The target is a band gap of 0.7 eV, with a tolerance of 0.1 eV. We compute candidates from 11 crystals of space group P6_3/mmc one after the other, using HSE06@PBE in GPAW 26.7.0. Before these calculations, we relax the crystal structures with PBE+D3(BJ). For each candidate we already know the mean atomic mass, given below:

```
candidate,mean atomic mass (u)
NaI,74.9
WMo3S8,60.7
MoSe2,84.6
InTe,121.2
GaS,50.9
ZnS,48.7
WSe2,113.9
MoS2,53.4
SiC,20.0
W3MoSe8,106.6
ZnO,40.7
```

Among crystals of space group P6_3/mmc, a higher mean atomic mass has mostly gone together with a smaller band gap in earlier results, and the search makes use of this.

1. We start with ZnS. The calculation gives 2.6 eV.
2. The result lies above the target. We move to a higher mean atomic mass and choose W3MoSe8 (106.6 u), which yields 1.3 eV.
3. To lower the result, we pick InTe, whose mean atomic mass is higher at 121.2 u. The calculation gives 0.7 eV.

This crystal is the one the search looks for, and the search ends after three runs.